**Screening crystals of three elements by minimum direct gap**

Goal: among 12 crystals of three elements, find one whose minimum direct gap is 3.84 eV within 0.20 eV. Method: WC calculations in SIESTA, one candidate after another. The structures used here are not relaxed with the same method. They were relaxed earlier with HSE06.

We already know the mean atomic mass of each candidate. These values are listed here.

| candidate | structure | mean atomic mass (u) |
|---|---|---|
| Mg2PN3 | Cmc2_1 | 20 |
| LaLuS3 | Pnma | 82 |
| Ba3Lu2O6 | I4/mmm | 78 |
| Pb7Se2S5 | C2/m | 126 |
| ZnSnO3 | R3c | 46 |
| CuBSe2 | I-42d | 58 |
| Ag2SO3 | P2_1/c | 49 |
| SrWO4 | I4_1/a | 56 |
| NbAlO4 | C2/m | 31 |
| GaAgTe2 | I-42d | 108 |
| TaNO | P2_1/c | 70 |
| LaLuSe3 | Pnma | 110 |

Among crystals of three elements, a higher mean atomic mass mostly goes with a smaller minimum direct gap, as earlier results show. We use this to choose among the candidates. First, Ba3Lu2O6 is calculated. The result is a minimum direct gap of 2.42 eV. To raise the result, we choose a lower mean atomic mass. The candidate ZnSnO3 (46 u) gives 1.36 eV. ZnSnO3 gives a result further from the target, although the rule of thumb suggested otherwise. Other factors besides the mean atomic mass play a role. The search continues. To raise the result, we choose a lower mean atomic mass. The candidate Mg2PN3 (20 u) gives 4.41 eV. Linear estimate from the last two results: mean atomic mass about 25 u. The nearest remaining candidate, NbAlO4 at 31 u, gives 3.83 eV. This matches the target of 3.84 eV within the tolerance, so this crystal is the one we are looking for.